Calculations with LDA (VWN) in FLEUR were used to find at which biaxial strain in its plane the density of states near the Fermi level of NbMoSe4 (single layer) came to 0.691 states/eV per atom, within 0.007 states/eV per atom. All crystal structures came from an earlier relaxation with PBEsol. The calculations could be set up only at the following settings: -1.6, -0.8, 0, +0.8 and +1.6 %.

A first run was made at 0 %, giving 0.674 states/eV per atom.

The result lay below the target, and a second point was needed to find the direction. At -0.8 % the value was 0.710 states/eV per atom. Between the adjacent settings -0.8 % and 0 %, the result passed through 0.691 states/eV per atom without either value landing within the tolerance. The recorded best was 0 %, with 0.674 states/eV per atom. On a straight line between the two results, the target would be reached at about -0.38 %.